## CdSnP2 (R3m): reaching a target mean nearest-neighbour distance by varying the strain along [1-100] under uniaxial stress

The question here is at which strain along [1-100] under uniaxial stress the mean nearest-neighbour distance of CdSnP2 (R3m) reaches 2.467 Å, within 0.001 Å. Calculations with LDA in CP2K answer it. One thing to be aware of is that the setting cannot be varied freely. Runs are possible at -2.4, -1.6, -0.8 and 0 % and at no other values.

I started at 0 %, which gives 2.476 Å. The current result is too high, and stretching a crystal usually moves its atoms apart. Putting those two together, the next setting to try was −1.6 %. It gave 2.470 Å. Drawing a straight line through the last two results puts the target at roughly −2.40 %. The closest setting I could use is −2.4 %, and it gives 2.467 Å. This is close enough to the target of 2.467 Å, and the search ends after three runs.

Below are all the runs described above, listed in the order I made them.

| strain (%) | mean nearest-neighbour distance (Å) |
|---|---|
| 0 | 2.476 |
| −1.6 | 2.470 |
| −2.4 | 2.467 |